At which biaxial strain in the (001) plane does the minimum optical phonon frequency of Si (diamond) come to 496.74 cm⁻¹, within 1.00 cm⁻¹? We answer this with calculations using PBE in GPAW 26.7.0. We restrict the calculations to the settings -2, -1, +1 and +2 %, since the setup admits no others.

We start at +2 % and obtain 489.06 cm⁻¹. The value from the first run is too low. That run used an extreme setting, so the search moves to the one side left open and tries +1 %. The result is 496.14 cm⁻¹. This lies within the tolerance, and the search ends after two runs.